**Searching crystals of space group Pna2_1 for a given band gap**

This search goes through 11 crystals of space group Pna2_1 for a band gap of 2.1 eV, within 0.1 eV. r2SCAN calculations in VASP treat one candidate at a time. All geometries come from an earlier relaxation with PBEsol. Candidates with their known mean atomic mass:

<table>
<tr><th>candidate</th><th>mean atomic mass (u)</th></tr>
<tr><td>MgGeN2</td><td>31.2</td></tr>
<tr><td>SiO2</td><td>20.0</td></tr>
<tr><td>ZnSiN2</td><td>30.4</td></tr>
<tr><td>MgSiAs2</td><td>50.6</td></tr>
<tr><td>MgSnN2</td><td>42.8</td></tr>
<tr><td>InAlN2</td><td>42.5</td></tr>
<tr><td>LiNbO3</td><td>29.6</td></tr>
<tr><td>AlCuO2</td><td>30.6</td></tr>
<tr><td>MgSiP2</td><td>28.6</td></tr>
<tr><td>LiGaS2</td><td>35.2</td></tr>
<tr><td>MgSiN2</td><td>20.1</td></tr>
</table>

For crystals of space group Pna2_1, earlier results link a higher mean atomic mass to a smaller band gap in most cases, which helps pick the next candidate.

1. Starting with SiO2 gives 6.3 eV.
2. That is too high, so the next candidate has a higher mean atomic mass: MgSnN2, at 42.8 u. It gives 1.6 eV.
3. Linear estimate: a mean atomic mass of about 40.4 u. Nearest remaining candidate: InAlN2, at 42.5 u. Result: 2.1 eV.

The result lies within the tolerance, so this is the crystal being sought.